The aim is to find the pressure at which the lattice parameter b of KHf2AsO6 (Amm2) reaches 5.644 Å, within 0.004 Å. This is determined by calculations with PBEsol in VASP. Calculations can be carried out only at the following settings: 0, 3, 6 and 9 GPa.

The search begins at 0 GPa, where the result is 5.675 Å.

At this stage the result was too high. It is known that pressure usually shortens the lattice parameters. Accordingly, the search moved to 3 GPa, where the calculated value was 5.646 Å.

This result lies within the tolerance, and the search ended.